Among 14 films with (11-20) faces, one is sought whose ionisation energy equals 5.708 eV to within 0.090 eV. Calculations with PBE0@PBE in GPAW are made for a single candidate at a time. Note on method: the structures were relaxed with PBEsol ahead of, and independently of, the calculations reported here.

Earlier calculations give the following values of band gap for the candidates.

| candidate | crystal structure | film | band gap (eV) |
|---|---|---|---|
| MgZnSe2(11-20) | P3m1 | 4.1 Å | 4.607 |
| LiTaO3(11-20) | R3c | 5.1 Å | 6.436 |
| NaBiTe2(11-20) | R3m | 10.5 Å | 2.150 |
| LiAgCl2(11-20) | R-3m | 5.6 Å | 4.536 |
| Al2SbAs(11-20) | P3m1 | 4.2 Å | 3.015 |
| GeTe(11-20) | R3m | 8.3 Å | 1.475 |
| AlInS3(11-20) | R3c | 12.6 Å | 2.729 |
| K2SeBr2O5(11-20) | – | 12 Å, Se at the surface | 4.180 |
| GaN(11-20) | wurtzite | 8.0 Å | 3.717 |
| LiNbO3(11-20) | R3c | 10.3 Å | 5.754 |
| Be2CdHgS4(11-20) | P3m1 | 9.3 Å | 3.274 |
| MgZnO2(11-20) | R3m | 4.9 Å | 4.539 |
| AlGaSbP(11-20) | R3m | 8.2 Å | 2.072 |
| LiAlO2(11-20) | R-3m | 8.4 Å | 5.927 |

For films with (11-20) faces, previous results indicate that the ionisation energy is mostly higher where the band gap is larger, and the search makes use of this.

Starting with GaN(11-20) gives an ionisation energy of 7.077 eV.

Since the result is above the target, GeTe(11-20) is chosen next for its smaller band gap of 1.475 eV. Its result is 5.108 eV.

Linear estimate from the last two results: band gap about 2.158 eV. Closest remaining candidate: NaBiTe2(11-20), at 2.150 eV. Result: 5.707 eV.

This meets the target of 5.708 eV to within tolerance, and the search among the crystals ends.